We seek the biaxial strain in the (0001) plane at which AlGa2InO6 (R3) has a density of 6.524 g/cm³, to within 0.020 g/cm³, and we use PBEsol in VASP 6.6.1 to find it. The calculations cover only the settings -4.5, -3, -1.5 and 0 %.

At 0 %, the starting point, the calculation yields 6.169 g/cm³. The value so far is too low. Since stretching a crystal usually lowers its density, the next run moves to −1.5 %, which gives 6.284 g/cm³.

Drawing a straight line through the last two results, we expect the target at about −4.6 %. The nearest setting we can use is −4.5 %, which yields 6.524 g/cm³. That meets the target: at −4.5 % the value is 6.524 g/cm³, after three runs.